**The pressure required for a target lattice parameter a of LaCuS2 (P2_1/c)**

Which pressure gives LaCuS2 (P2_1/c) a lattice parameter a of 6.3811 Å, within 0.0300 Å? Runs with PET-OMat-S+D3(BJ) in UPET settle the question. Calculations are available only at the following settings: 0, 4, 8 and 16 GPa.

At 0 GPa, the first run yields 6.4878 Å. Because pressure usually shortens the lattice parameters and the value so far is too high, 4 GPa is the setting to try next. It gives 6.3179 Å. Neither 0 GPa nor 4 GPa gives a result within the tolerance, although the target of 6.3811 Å lies between their results and no setting exists between them. The closer of the two is 4 GPa, with 6.3179 Å. Linear interpolation puts the target near 2.5 GPa.